### A target surface energy among films with (11-20) faces

This search goes through 13 films with (11-20) faces to find one with a surface energy of 0.9 J/m², within 0.1 J/m². Candidates are calculated one by one with r2SCAN, using the unnamed code. Each candidate's mean nearest-neighbour distance is known from earlier calculations. The values are:

```
candidate	crystal structure	film	mean nearest-neighbour distance (Å)
SrPdP(11-20)	P6_3/mmc	6.1 Å	2.592
NiBi(11-20)	NiAs type	6.2 Å	2.620
Al3SbAs2(11-20)	P3m1	4.1 Å	2.429
NaCrS2(11-20)	R-3m	3.5 Å	2.398
InBiSbAs(11-20)	R3m	4.1 Å	2.743
HfTiCN(11-20)	R3m	7.8 Å	2.094
LuGaO3(11-20)	R3c	5.4 Å	1.945
BaHfAs2(11-20)	R-3m	10.0 Å	2.803
InN(11-20)	wurtzite	9.0 Å	2.117
In5AsP4(11-20)	R3m	4.2 Å	2.500
HgGeS(11-20)	P3m1	5.3 Å	2.512
InCuO2(11-20)	R-3m	9.9 Å	1.900
ZnInAsSe(11-20)	R3m	16.7 Å	2.483
```

For films with (11-20) faces, earlier results give a useful rule: when the mean nearest-neighbour distance is larger, the surface energy is mostly lower. The choice below follows this rule.

1. Starting with HfTiCN(11-20), we obtain 3.3 J/m².
2. This is too high, so the next candidate should have a larger mean nearest-neighbour distance. We take BaHfAs2(11-20), whose mean nearest-neighbour distance is 2.803 Å. It gives 0.8 J/m².

This crystal meets the target of 0.9 J/m² within the tolerance. The search ends here, after two runs.